**Finding the strain along [100] under uniaxial stress that gives Co3Cu3Sn2 (Pmm2) a set uniaxial stress**

The uniaxial stress of Co3Cu3Sn2 (Pmm2) depends on the strain along [100] under uniaxial stress. We look for the setting that gives 3.951 GPa, within 0.400 GPa. Each run uses PBEsol in VASP. The runs exist for -2.4, -1.2, +1.2 and +2.4 %, and for no other settings.

The search starts at +1.2 %, with a result of 2.144 GPa. Our current result is too low. Because more stretching needs more tensile stress, we choose +2.4 % next. That run gives 4.142 GPa. We are within the tolerance now, and the search stops after two runs.